For a set of 10 crystals of three elements, a candidate with a formation energy of -0.612 eV/atom, within 0.100 eV/atom, was sought. The calculations were performed with CP2K and PBE, one candidate at a time. The mean nearest-neighbour distance of each candidate, as known from earlier calculations, is listed in the following table.

```json
[
  {"candidate": "Si2GeSn2", "structure": "R3m", "mean nearest-neighbour distance (Å)": 2.560},
  {"candidate": "Hf5B4C", "structure": "R-3m", "mean nearest-neighbour distance (Å)": 2.378},
  {"candidate": "Hf2NbC3", "structure": "Immm", "mean nearest-neighbour distance (Å)": 2.285},
  {"candidate": "Zr4C3N", "structure": "Pm-3m", "mean nearest-neighbour distance (Å)": 2.337},
  {"candidate": "Ti3InC", "structure": "Pm-3m", "mean nearest-neighbour distance (Å)": 2.300},
  {"candidate": "LaScO3", "structure": "P2/m", "mean nearest-neighbour distance (Å)": 2.198},
  {"candidate": "LiTaO3", "structure": "Pnma", "mean nearest-neighbour distance (Å)": 1.939},
  {"candidate": "Fe2PdPt", "structure": "P4/mmm", "mean nearest-neighbour distance (Å)": 2.694},
  {"candidate": "HfSi3O8", "structure": "R3m", "mean nearest-neighbour distance (Å)": 1.645},
  {"candidate": "LaAlO3", "structure": "cubic perovskite", "mean nearest-neighbour distance (Å)": 2.067}
]
```

The choice of the next candidate was based on earlier results for crystals of three elements, according to which a larger mean nearest-neighbour distance is mostly accompanied by a higher formation energy.

The first candidate was LaAlO3, for which a formation energy of -3.238 eV/atom was obtained.

The result lay below the target. Accordingly, a candidate with a larger mean nearest-neighbour distance was selected, namely Fe2PdPt (2.694 Å), which gave -0.191 eV/atom.

Fitting a straight line to the last two results pointed to a mean nearest-neighbour distance of about 2.607 Å. Next was Si2GeSn2, with 2.560 Å, the nearest available. Result: 0.215 eV/atom.

With Si2GeSn2, the result departed from the target despite the rule of thumb, so the mean nearest-neighbour distance is evidently not decisive on its own. The search was then continued. As the value was too high, Zr4C3N was taken next because of its smaller mean nearest-neighbour distance of 2.337 Å. A value of -1.202 eV/atom was obtained.

A straight line through the last two results put the target at a mean nearest-neighbour distance of about 2.430 Å. Of the candidates left, Hf5B4C came nearest, at 2.378 Å, and gave -0.575 eV/atom.

Since this result lies within the tolerance, the search was concluded with this crystal.